Among 10 films that contain strontium, one with an ionisation energy of 3.030 eV (tolerance 0.090 eV) is sought. The ionisation energy is calculated candidate by candidate using PBE in CP2K. Structural relaxation was carried out separately, with PBEsol, before these values were calculated.

Earlier calculations give the following band gap for the candidates:

```
candidate          crystal structure                     film  band gap (eV)
SrZnCdAs2(11-20)                P3m1                    8.6 Å          0.614
SrCaSn(010)                     Pnma                   10.3 Å          0.265
Sr3AlN3(0001)                 P6_3/m                   13.3 Å          0.655
BaSrI2F2(010)                 P2_1/m                    6.8 Å          4.059
SrAs2O6(11-20)                 P-31m                    7.4 Å          2.381
BaSr4O5(010)                    Immm                    7.8 Å          2.175
SrMgS2(001)                        –  10 Å, Sr at the surface          2.155
BaSrTiO4(100)                   I4mm                    9.8 Å          1.727
SrCaAl4Si4(11-20)                  –   8 Å, Sr at the surface          0.355
SrCuSb(11-20)               P6_3/mmc                    4.5 Å          1.085
```

In earlier results for films that contain strontium, those with a larger band gap have mostly had a higher ionisation energy. This trend, which holds for films that contain strontium, is used to guide the choice.

Starting with SrMgS2(001), the result is 4.685 eV. Since this lies above the target, the next candidate is Sr3AlN3(0001), with a smaller band gap of 0.655 eV. It gives 3.324 eV. A linear estimate from the last two results points to a band gap of roughly 0.331 eV. The closest remaining candidate is SrCaAl4Si4(11-20), at 0.355 eV, which gives 3.591 eV. SrCaAl4Si4(11-20) goes against the expected trend, moving the result away from the target. Other factors besides the band gap must matter. As the result is too high, the search moves to a smaller band gap, choosing SrCaSn(010) (0.265 eV). This gives 2.984 eV. With this result the crystal sought has been found, and the search ends.